Take BaO (rock salt). We change its share of O replaced by Se until the longitudinal speed of sound is 3.783 km/s, within 0.040 km/s. The calculations are PBE, done in VASP 6.6.1. There are runs at 0, 25, 75 and 100 %. Those are the only settings we can use.

Start with 0 %. The value comes out at 4.454 km/s. With the extreme setting yielding an excessive value in the first run, the remaining candidates all lie on a single side. The subsequent calculation at 25 % returns 4.156 km/s. Use the last two points for a linear estimate. That gives about 56 %. The available setting nearest to it is 75 %, with 3.780 km/s. That is close enough to the target. The search took three runs.

Here are all the runs from above, in the order they were made.

```
share replaced (%)	longitudinal speed of sound (km/s)
0	4.454
25	4.156
75	3.780
```